ZnHg6Te6Se (R3m): adjusting strain along [0001] under uniaxial stress to reach a target mean nearest-neighbour distance

At which strain along [0001] under uniaxial stress does the mean nearest-neighbour distance of ZnHg6Te6Se (R3m) reach 2.756 Å, within 0.001 Å? We answer this with PET-OMAD-S calculations in UPET 0.3.1. The settings available for the runs are -1, 0, +1 and +2 %, and no others.

The first run, at +1 %, gives 2.762 Å.

So far the result is too high. We know that stretching a crystal usually moves its atoms apart, so the next run uses 0 %. It gives 2.756 Å.

That is within the tolerance, and the search ends after two runs.